Among 10 films that contain antimony, a crystal with a minimum direct gap of 0.68 eV, within 0.02 eV, was sought. Candidates were calculated one after another using PBEsol in VASP 6.6.1. For each candidate, mean nearest-neighbour distance was available from earlier calculations and is shown here.

```json
[
  {"candidate": "AgSbTe2(11-20)", "crystal structure": "R-3m", "film": "4.3 Å", "mean nearest-neighbour distance (Å)": 2.700},
  {"candidate": "Na3Sb(0001)", "crystal structure": "P6_3/mmc", "film": "4.7 Å", "mean nearest-neighbour distance (Å)": 3.043},
  {"candidate": "Ga5Sb2As3(110)", "crystal structure": "–", "film": "10 Å, Sb at the surface", "mean nearest-neighbour distance (Å)": 2.462},
  {"candidate": "InBSbP(11-20)", "crystal structure": "P3m1", "film": "3.9 Å", "mean nearest-neighbour distance (Å)": 2.111},
  {"candidate": "BiSbTe2Se(010)", "crystal structure": "Cm", "film": "8.5 Å", "mean nearest-neighbour distance (Å)": 2.772},
  {"candidate": "InSb(10-10)", "crystal structure": "wurtzite", "film": "15.9 Å", "mean nearest-neighbour distance (Å)": 2.803},
  {"candidate": "NaSbO2(001)", "crystal structure": "C2/c", "film": "6.6 Å", "mean nearest-neighbour distance (Å)": 2.066},
  {"candidate": "GaInSbP(11-20)", "crystal structure": "R3m", "film": "8.4 Å", "mean nearest-neighbour distance (Å)": 2.499},
  {"candidate": "Cs5Sr2Sb3(100)", "crystal structure": "I4/mmm", "film": "11.7 Å", "mean nearest-neighbour distance (Å)": 3.566},
  {"candidate": "Ga2InSb2P(010)", "crystal structure": "Imm2", "film": "4.3 Å", "mean nearest-neighbour distance (Å)": 2.520}
]
```

Among films that contain antimony, a larger mean nearest-neighbour distance had mostly gone with a smaller minimum direct gap in earlier results, and the choice was guided by this. The first candidate was Ga2InSb2P(010), with a minimum direct gap of 0.22 eV. The value was too low. The search moved to a smaller mean nearest-neighbour distance with NaSbO2(001) (2.066 Å), which gave 1.65 eV. The last two results, joined by a straight line, suggested a mean nearest-neighbour distance of about 2.374 Å. The next run was therefore for Ga5Sb2As3(110), at 2.462 Å, and gave 0.67 eV. This crystal met the tolerance, and the search ended with it. In total, three runs were made.